Among 9 crystals that contain gallium, one with a transverse speed of sound of 3.932 km/s to within 0.070 km/s is sought. Candidates are calculated one after another, using PBE in the unnamed code.

For each candidate, the volume per atom from earlier calculations is given in the following table.

| candidate | structure | volume per atom (Å³) |
|---|---|---|
| AlGa2InO6 | R3 | 10.403 |
| Ga2InAs2P | P3m1 | 24.661 |
| GaIn2P3 | Cm | 24.493 |
| Be2Al3GaO8 | Pm | 10.844 |
| GaAlP2 | R3m | 20.885 |
| Ga7Sb3As2P2 | P1 | 25.248 |
| AlGa6N7 | C2/m | 9.541 |
| AlGa4Sb5 | I-4m2 | 30.042 |
| Ga4In2As3P3 | Cm | 23.977 |

For crystals that contain gallium, earlier results indicate that the transverse speed of sound is mostly lower where the volume per atom is larger. This trend is used to select the next candidate. The search begins with AlGa4Sb5, which gives 2.390 km/s. Since the value falls short of the target, the search moves to a smaller volume per atom and takes Be2Al3GaO8 (10.844 Å³). Its result is 4.353 km/s. Since the value exceeds the target, the search moves to a larger volume per atom and takes GaAlP2 (20.885 Å³). Its result is 3.939 km/s. This lies within the tolerance, which identifies this crystal as the one sought.